Among 12 crystals of space group P3m1 that contain nitrogen, which one reaches a band gap of 3.1 eV, to within 0.1 eV? Candidates are calculated one by one with revPBE in SIESTA 5.4.2. The crystal structures had been relaxed with PBEsol before these calculations.

The candidates and their known mean atomic masses are:

| candidate | mean atomic mass (u) |
|---|---|
| YScInN3 | 48.45 |
| InAlN2 | 42.45 |
| Zr3Hf2NbN6 | 67.30 |
| In2AsN | 79.64 |
| ScAlInN3 | 38.13 |
| YScGaN3 | 40.93 |
| TaNbVN3 | 61.14 |
| B2PN | 16.65 |
| GaAlN2 | 31.18 |
| ScAlN2 | 24.99 |
| Al5GaN6 | 24.06 |
| YAl3Ga2N6 | 32.78 |

For crystals of space group P3m1 that contain nitrogen, those whose mean atomic mass is higher have mostly had a band gap that is smaller, according to earlier results. That guides which candidate comes next.

1. I start with Al5GaN6, which gives 3.7 eV.
2. Above target. The next choice is GaAlN2, with a higher mean atomic mass of 31.18 u, giving 3.1 eV.

The search is complete after two runs, since this crystal is the one that was looked for.